Question: which of 13 crystals that contain magnesium has a Young's modulus of 29 GPa, within 5 GPa? The Young's modulus is calculated for one candidate at a time with PBEsol+D3 in SIESTA.

Volume per atom of each candidate, from earlier calculations:

| candidate | volume per atom (Å³) |
|---|---|
| MgGaInO4 (R3m) | 11.76 |
| MgCdSe2 (R3m) | 26.94 |
| MgCdS2 (R3m) | 23.47 |
| SrMgSe2 (R-3m) | 24.46 |
| MgTe (wurtzite) | 32.92 |
| Mg4TeSe3 (P-43m) | 27.59 |
| MgTe (NiAs type) | 25.78 |
| MgCdTe2 (R3m) | 33.38 |
| MgSn3O4 (Amm2) | 16.88 |
| MgBr2 (CdI2 type) | 25.81 |
| MgCd3Se2S2 (P3m1) | 25.08 |
| MgZnSe2 (R3m) | 24.09 |
| MgGeN2 (R-3m) | 9.51 |

Guide for the search: in crystals that contain magnesium, earlier results pair a larger volume per atom mostly with a lower Young's modulus.

First run on MgGaInO4: 153 GPa.

Since the value is above the target, MgCdS2 follows, with its larger volume per atom of 23.47 Å³. It gives 45 GPa.

Linear estimate from the last two results: volume per atom about 25.20 Å³. Closest remaining candidate MgCd3Se2S2 (25.08 Å³) gives 36 GPa.

A straight line through the last two results puts the target at a volume per atom of about 26.33 Å³. Nearest among those left: MgBr2 (25.81 Å³), giving 39 GPa.

MgBr2 does not follow the rule of thumb: its result is further from the target. Other factors besides the volume per atom play a part. Since the value is above the target, MgCdSe2 follows, with its larger volume per atom of 26.94 Å³. It gives 38 GPa.

A larger volume per atom should lower the result. Candidate MgTe (wurtzite) (32.92 Å³) gives 28 GPa.

That matches the target within tolerance. The search ends with this crystal.